Among 14 crystals of two elements, we look for a volume per atom of 9.34 Å³ within 0.70 Å³. Candidates are run one after another with optPBE-vdW in VASP 6.6.1.

For guidance, the known mean atomic mass of every candidate is listed here.

| candidate | mean atomic mass (u) |
|---|---|
| MnB (I4_1/amd) | 33 |
| IrSi2 (fluorite) | 83 |
| C11F7 (C2/m) | 15 |
| SnTe2 (CdI2 type) | 125 |
| ZnS (P3m1) | 49 |
| ZnSe (P6_222) | 72 |
| WTe2 (P6_3/mmc) | 146 |
| NiCu2 (I4/mmm) | 62 |
| HgO (CsCl type) | 108 |
| Ta2N (P-31m) | 125 |
| BaO (rock salt) | 77 |
| ZnO (CsCl type) | 41 |
| SnSe2 (R3m) | 92 |
| VW (Fd-3m) | 117 |

The choice is guided by earlier results for crystals of two elements: where the mean atomic mass is higher, the volume per atom is mostly larger as well.

A first run on HgO yields 14.03 Å³.

Above target, so we choose a lower mean atomic mass. IrSi2 (83 u) gives 15.86 Å³.

With IrSi2, the value moved away from the target despite the rule of thumb. Since mean atomic mass does not settle it alone, the search continues. With the result too high, we turn to ZnO, which has a lower mean atomic mass (41 u). Result: 9.83 Å³.

Here the search ends, since this is the crystal that was looked for.